Biaxial strain in the (001) plane as a handle on the density of ZrNbN2 (I4_1/amd)

Let's find, for ZrNbN2 (I4_1/amd), the biaxial strain in the (001) plane at which the density is 7.769 g/cm³, allowing 0.020 g/cm³ either way. The calculations are done with LDA in VASP 6.6.1. Our options for the calculation are 0, +1, +2 and +3 %. Any answer has to be one of these.

Our first run is at 0 %, and it returns 8.039 g/cm³. With the value too high, and given that stretching a crystal usually lowers its density, the next setting to try is +2 %. It gives 7.783 g/cm³. So we are within the tolerance of the target and can stop here.